Searching over biaxial strain in the (10-10) plane for a target minimum direct gap in LiAsF6 (R-3)

The aim here is to find the biaxial strain in the (10-10) plane that gives LiAsF6 (R-3) a minimum direct gap of 7.37 eV, within 0.01 eV. I ran the calculations with HSE06@PBE in GPAW. All structures come from an earlier relaxation with PBE, and I used them as they were. The settings are limited to 0, +1, +2 and +3 %, so any run has to use one of them.

At 0 %, the first run gave 7.44 eV. The first run, made at the limit of the available settings, produced a value that was too high. All remaining candidates therefore lay on one side of it, and of these I took +1 %, which gave 7.40 eV. Following a straight line through the last two runs leads to about +1.8 %. The nearest available setting, +2 %, gave 7.37 eV. Since this lies within the tolerance, no further runs were needed. The search took three runs in total.